The question addressed here is which of 12 crystals that contain potassium reaches a Young's modulus of 19 GPa, with a tolerance of 1 GPa. It is answered by calculating the Young's modulus with PBEsol in SIESTA 5.4.2, candidate by candidate. The mean nearest-neighbour distance of each candidate is known from earlier calculations and is listed below.

```
candidate,mean nearest-neighbour distance (Å)
KMg2Ga (F-43m),3.218
KSnP (P6_3mc),2.827
KInSn (half-Heusler),3.169
KNaI2 (R-3m),3.295
KNaGeF6 (F-43m),1.998
K2Se (antifluorite),3.281
KNaH2 (P4/mmm),2.632
K2MgH4 (I4/mmm),2.226
KAu3Se2 (P-3m1),2.683
KCl (rock salt),3.128
CsKPdF6 (F-43m),2.173
KRu2BiO6 (P4/mmm),2.094
```

Previous results for crystals that contain potassium suggest that the Young's modulus is mostly lower when the mean nearest-neighbour distance is larger, and the candidates are chosen accordingly.

The first candidate is KInSn, whose Young's modulus comes out as 37 GPa. Too high, so KNaI2 is tried next, with a larger mean nearest-neighbour distance of 3.295 Å. Its result is 20 GPa. This crystal therefore meets the target of 19 GPa within the tolerance and is the one sought.